### Finding the biaxial strain in the (001) plane at which NaV4SbO12 (P-1) reaches a target band gap

Which biaxial strain in the (001) plane gives NaV4SbO12 (P-1) a band gap of 1.540 eV, allowing 0.010 eV? The answer comes from calculations with r2SCAN, run in VASP. The geometries are those obtained by relaxing each crystal with PBEsol. Runs can only be done at 0, +1, +2 and +3 %. Nothing in between is available.

We start at +3 % and obtain 1.686 eV. With the first run at an extreme setting giving too high a value, there was only one way to go, and +2 % was run next, giving 1.611 eV. A straight line through the two latest runs crosses the target at about +1.1 %. The run at +1 %, nearest to this, gives 1.540 eV. This meets the tolerance, which ends the search after three runs.